## On the thickness of a film with (110) faces at which HgTe (zinc blende) attains a set electron affinity

The search concerns HgTe (zinc blende): which thickness of a film with (110) faces gives an electron affinity of 4.38 eV, within 0.04 eV? It is carried out with PBE in Quantum ESPRESSO. Only the settings 4.7, 7.1, 9.4 and 11.8 Å can be used for runs.

First, 4.7 Å is tried, giving 3.83 eV. An extreme setting was used first and produced a result below the target. Only one side of the range is left to search. 7.1 Å gave 4.26 eV.

The last step went the right way, but not far enough. Further on, 9.4 Å gives 4.36 eV. This is within the tolerance of the target, and the search ends.